## Dependence of the transverse strain of RbLuSe2 (R-3m) on strain along [0001] under uniaxial stress

This experiment determines, with PBE in VASP 6.6.1, the strain along [0001] under uniaxial stress at which RbLuSe2 (R-3m) has a transverse strain within 0.07 % of -0.34 %. The available settings are limited to -3, -1.5, +1.5 and +3 %, and each run uses one of these.

First setting: -1.5 %. Result: 0.35 %. At this stage the result is too high, and a crystal that is stretched in one direction usually shrinks across it. Setting +1.5 % is therefore run next. It gives -0.31 %. This meets the target of -0.34 % within the tolerance, and the search stops here.